The task is to identify which of 13 crystals that contain boron has a formation energy of 0.3581 eV/atom, within 0.0500 eV/atom. The formation energy is calculated for one candidate at a time with PBEsol in VASP. For each candidate, the volume per atom is already known from previous calculations and is listed below.

| candidate | volume per atom (Å³) |
|---|---|
| PtB (Cmcm) | 10.6 |
| GaCu2BS4 (I-4) | 15.9 |
| Al4GaB3As8 (Cm) | 19.2 |
| In2BN3 (Cmc2_1) | 11.3 |
| Al3B2Sb2As3 (R3m) | 21.1 |
| NbBO4 (I4_1/amd) | 8.8 |
| Fe2MoB4 (Immm) | 8.1 |
| Al2InBN4 (P3m1) | 10.5 |
| AlGa2BN4 (R3m) | 9.8 |
| Hf2TiB6 (R-3m) | 9.3 |
| In3BAs4 (Amm2) | 24.2 |
| Ga3B2SbAs3N3 (P31m) | 14.7 |
| AlB4Sb5 (R3m) | 19.8 |

Previous results for crystals that contain boron suggest that a larger volume per atom is mostly accompanied by a higher formation energy. The next candidate is chosen on this basis.

The initial candidate is Fe2MoB4, which gives -0.4710 eV/atom.

The result lies below the target, so Ga3B2SbAs3N3 is taken next because of its larger volume per atom of 14.7 Å³. It gives 0.0066 eV/atom.

From a straight line through the previous two results, the target should lie at a volume per atom of about 19.6 Å³. The nearest remaining crystal, AlB4Sb5 at 19.8 Å³, gives 0.3878 eV/atom.

The search is therefore complete, with this crystal as the result after three runs.